Searching sheets that contain titanium for a wanted work function

We search 16 sheets that contain titanium for a work function of 5.13 eV. The tolerance is 0.07 eV. Candidates are calculated one at a time with LDA in CP2K. Previous calculations already give one property for each candidate. That property is the mean nearest-neighbour distance. The table shows it.

```
candidate                            form  mean nearest-neighbour distance (Å)
ZrTiTe2Se2                   single layer                                 2.63
ZrTiSnTe6                    single layer                                 2.80
TiSnSe4                          2 layers                                 2.56
ZrTiBr2                      single layer                                 2.65
TiSnS4                           2 layers                                 2.43
TiSnSe2S2                    single layer                                 2.49
TiSeS                            2 layers                                 2.42
TiIN                         single layer                                 2.25
TiTe2       parallel, Te over a deeper Te                                 2.73
TiMoS4                           2 layers                                 2.38
ZrTiSe4                      single layer                                 2.56
ZrTiSn2S8                    single layer                                 2.44
Ti4SeS7                      single layer                                 2.38
Ti2Te2SeS                    single layer                                 2.53
TiSe2             turned 180°, Se over Se                                 2.51
ZrTiBi2Br2                   single layer                                 2.70
```

Among sheets that contain titanium, a larger mean nearest-neighbour distance mostly goes with a smaller work function. Earlier results show this. It guides which candidate to try next. First candidate: TiSeS, with a work function of 5.67 eV. The last result is too high. So the next candidate has a larger mean nearest-neighbour distance: ZrTiSe4, at 2.56 Å. It gives 5.45 eV. Drawing a straight line through the last two results gives about 2.76 Å for the mean nearest-neighbour distance. Of those left, TiTe2 (2.73 Å) is nearest: 5.12 eV. That crystal meets the target of 5.13 eV. The search ends after three runs.